**Finding the share of Hg replaced by Cd that gives HgTe (zinc blende) the wanted density**

To find out at which share of Hg replaced by Cd the density of HgTe (zinc blende) equals 5.9 g/cm³ within 0.1 g/cm³, a series of PET-OMAD-S runs was made in UPET. The available runs cover 0, 25, 50, 75 and 100 %, and nothing in between or beyond.

We start at 75 %, which gives 6.3 g/cm³. That is too high, and one run doesn't show which way to go, so a second run follows at 25 %. It gives 7.4 g/cm³. A linear estimate from the last two runs points to about 93 %. We use 100 %, the closest setting available, and get 5.8 g/cm³. That result is within the tolerance, which ends the search.